Exercise: find the biaxial strain in the (001) plane for which the volume per atom of TiSi (Pnma) equals 14.78 Å³ to within 0.02 Å³. We use HSE06, as implemented in the unnamed plane-wave code. Runs are possible only at the settings -0.5, 0, +0.5 and +1 %.

At 0 %, the calculation gives 14.56 Å³. We have a value that is too low. It is known that stretching a crystal usually gives it more volume. That points the search toward +1 %. With +1 % we obtain 14.77 Å³. This lies within the tolerance, so we are done.